We have 14 crystals of four elements and want one with a minimum direct gap of 2.16 eV, give or take 0.10 eV. Each candidate gets its own PBEsol calculation in SIESTA.

Each candidate's formation energy comes from earlier calculations and appears in the table below.

```
candidate              formation energy (eV/atom)
Hf2SnPb3O9 (P4/mmm)                         -2.27
Be2HgTe2Se (Imm2)                           -0.23
CdSnPbSe3 (P3m1)                            -0.52
ScTaPb2O6 (Amm2)                            -2.52
Sr2ZrHfO6 (P4mm)                            -3.59
Ba2CaMoO6 (Fm-3m)                           -3.00
NaLi2LaSb2 (P-3m1)                          -0.85
SiGePbN4 (I2_12_12_1)                       -0.13
BaSrZr2O6 (Cmmm)                            -3.51
YScAlN3 (P3m1)                              -1.88
Si2GeSnO8 (Pm)                              -2.11
Ge2Sn2Te3Se (Cm)                            -0.24
Zr2AlAuO6 (Pmm2)                            -2.47
Mg6TeSe4S (P3m1)                            -1.18
```

Earlier results for crystals of four elements show that those with a higher formation energy mostly have a smaller minimum direct gap. This trend guides the choice of candidates.

First up is Be2HgTe2Se, yielding 1.20 eV.

That is too low, so we pick a crystal with a lower formation energy: Mg6TeSe4S, with -1.18 eV/atom. It gives 1.40 eV.

Too low. We turn to Si2GeSnO8, whose formation energy is lower at -2.11 eV/atom, and obtain 2.09 eV.

The result for Si2GeSnO8, 2.09 eV, meets the target, and the search ends after three runs.